For Mo (bcc), the pressure is sought at which the volume per atom equals 15.4 Å³, within 0.1 Å³. Calculations with PBEsol, carried out in ABINIT 10.8.3, provide the answer. It should be understood that results can be obtained solely at 0, 3, 6, 9 and 12 GPa.

The initial run is made at 9 GPa. It gives 14.9 Å³.

At this stage the result is too low. It is known that pressure lowers the volume per atom, and the search therefore moves to 3 GPa, where the value is 15.2 Å³.

According to a straight line through the last two points, the target lies at about -1.0 GPa. Of the available settings, 0 GPa is nearest. It yields 15.4 Å³.

This value lies within the tolerance, so no further runs are needed.